# A screen of crystals that contain sulfur for a target density

Among 14 crystals that contain sulfur, we look for one with a density of 4.43 g/cm³, within 0.10 g/cm³, calculating the density with SevenNet-l3i5+D3(BJ) in SevenNet for one candidate at a time. We start from the mean atomic mass, known in advance for all candidates:

```
candidate      structure  mean atomic mass (u)
Cd4PbSeS4          I-4m2                    86
Mg5ZnHg4Te6S4         Pm                    94
WMoS4               C2/m                    68
Zn3HgPbS5            R3m                    76
BaS2              I4/mmm                    67
TiSnS4             P-3m1                    49
MgAlGaS4             R3m                    36
SnS2           CdI2 type                    61
Bi2Sb2TeSe3S2         Cm                   109
BiSbTe2S            C2/m                   124
Mg5TeS4            I-4m2                    38
Sn4Se5S3              Cm                    80
HfSnS4              P2/m                    71
WMo2Se3S3             Cm                    79
```

In earlier results for crystals that contain sulfur, candidates with a higher mean atomic mass mostly also had a higher density, so we let the mean atomic mass steer the search.

The first candidate is Mg5TeS4, with a density of 2.60 g/cm³.

The result falls short of the target, which points to a higher mean atomic mass. We therefore take WMoS4 (68 u) and obtain 6.48 g/cm³.

Following a straight line through the previous two results, the target lies at a mean atomic mass of about 52 u. We therefore take TiSnS4, whose mean atomic mass of 49 u is closest among the rest, and obtain 4.04 g/cm³.

The last two results, joined by a straight line, suggest a mean atomic mass of about 52 u. Among the remaining crystals, SnS2 with 61 u is closest. Its result is 4.49 g/cm³.

The result falls within the tolerance, so this is the crystal the search was after.